The target is a maximum zone-centre vibration frequency of 388.7 cm⁻¹ ± 5.0 cm⁻¹ for TiTe2 (R3m). The share of Te replaced by S is varied and each setting is evaluated with r2SCAN+D3(BJ) in the unnamed plane-wave code. Calculations are available only at the following settings: 0, 33.3, 50, 83.3 and 100 %.

The search starts at 0 %, giving 274.5 cm⁻¹. With the first result, obtained at the end of the range, lying below the target, the remaining candidates all lie on one side. 50 % follows and yields 375.2 cm⁻¹. The target is not yet reached, though the direction is correct. At 83.3 % the result is 401.0 cm⁻¹. The target of 388.7 cm⁻¹ falls between the results of the adjacent settings 50 % and 83.3 %, and neither result lies within the tolerance, so no setting qualifies. The best available is 83.3 %, giving 401.0 cm⁻¹. Interpolating linearly gives an estimate of about 67 %.

The table below lists every run in the sequence in which it was carried out.

| share replaced (%) | max. vibration at Γ (cm⁻¹) |
|---|---|
| 0 | 274.5 |
| 50 | 375.2 |
| 83.3 | 401.0 |